The question: at which biaxial strain in the (100) plane does the mean nearest-neighbour distance of Mn2CoCuSb2 (P-4m2) reach 2.519 Å, within 0.002 Å? Calculations with PBEsol in VASP answer it. Only the settings -1.5, 0, +1.5 and +3 % are open to us.

First run: at 0 %, the result is 2.514 Å. So far the value is too low. We know that stretching a crystal usually moves its atoms apart. The search therefore moves to +3 %. The result is 2.527 Å. Draw a straight line through the last two results. It meets the target near +1.2 %. We run the nearest setting, +1.5 %, and get 2.520 Å. That result is close enough to the target of 2.519 Å. The search stops here.

Below, each run appears once, in the order in which it was made.

| strain (%) | mean nearest-neighbour distance (Å) |
|---|---|
| 0 | 2.514 |
| 3 | 2.527 |
| 1.5 | 2.520 |